### Search over strain along [0001] under uniaxial stress for a given transverse strain of Li4TaNb2BiO12 (R3)

The runs below seek the strain along [0001] under uniaxial stress at which Li4TaNb2BiO12 (R3) has a transverse strain of −0.776 %, within 0.080 %. All of them were carried out with r2SCAN+D3(BJ) in the unnamed plane-wave code. Calculations in this data set can be run only at -3, -1.5, +1.5 and +3 %, and no intermediate settings are available.

A first calculation at +1.5 % returns −0.409 %.

The value so far was too high, and since a crystal that is stretched in one direction usually shrinks across it, the search moved to +3 %, which gave −0.794 %. The result falls within the tolerance around the target −0.776 %, which ended the search after two runs.